From a set of 12 crystals that contain aluminium, a crystal with a density of 5.21 g/cm³, allowing a deviation of 0.20 g/cm³, is to be found. Each candidate is calculated individually in VASP 6.6.1 at the PBEsol level.

The following table gives the known mean atomic mass of every candidate.

| candidate | structure | mean atomic mass (u) |
|---|---|---|
| Al2CoNi | Pm | 42.9 |
| AlAg5 | P-62m | 94.4 |
| HfTaAlC | P-3m1 | 99.6 |
| V2Zn5Al | C222 | 57.0 |
| Al2In2AsN3 | Pm | 50.1 |
| Al2Pd | antifluorite | 53.5 |
| Zn2AlAuTe4 | I-42m | 108.1 |
| Cs2LiAlH6 | Fm-3m | 30.6 |
| Al5Rh | I4/mcm | 39.6 |
| YAl4Ni3 | Im-3m | 46.6 |
| Al3In2B3N8 | Pm | 28.4 |
| LuAlO3 | Imma | 50.0 |

Candidates are selected using a trend found in earlier results for crystals that contain aluminium: those with a higher mean atomic mass mostly have a higher density. As the first candidate, V2Zn5Al is calculated, and its density comes out as 6.65 g/cm³. The last result exceeds the target. A candidate with a lower mean atomic mass is therefore calculated: Al5Rh (39.6 u), which yields 4.03 g/cm³. Drawing a straight line through the last two points, the target should sit near a mean atomic mass of 47.4 u. YAl4Ni3 is nearest among those left, with 46.6 u, and comes out at 5.25 g/cm³. With this result inside the tolerance, the crystal is identified as the one sought, after three runs.